### Looking among crystals of space group I4/mmm that contain nickel for one with a given maximum atomic spin moment

Out of 10 crystals of space group I4/mmm that contain nickel, which one has a maximum atomic spin moment of 2.413 μB within 0.070 μB? Candidates are calculated one at a time with PBEsol in SIESTA to answer this. From earlier calculations, the density of states near the Fermi level of each candidate is already known:

| candidate | DOS within 0.2 eV of the Fermi level (states/eV per atom) |
|---|---|
| Fe2NiPt | 0.60 |
| InCo2Ni | 1.35 |
| CoNi2Cu2 | 1.31 |
| Ni2Pt | 1.59 |
| Fe2Ni | 0.77 |
| Fe2CoNi | 1.05 |
| FeNi2 | 0.81 |
| La2NiO4 | 0.45 |
| CoNi3 | 1.28 |
| Co2NiPt | 1.11 |

The choice of candidates is guided by earlier results for crystals of space group I4/mmm that contain nickel, in which a higher density of states near the Fermi level has mostly gone together with a smaller maximum atomic spin moment. The first candidate is Fe2NiPt, and its maximum atomic spin moment comes out at 2.711 μB. That is too high, so the next candidate should have a density of states near the Fermi level that is higher: Fe2Ni, with 0.77 states/eV per atom. It gives 2.424 μB. Since this meets the target value 2.413 μB, the search is finished.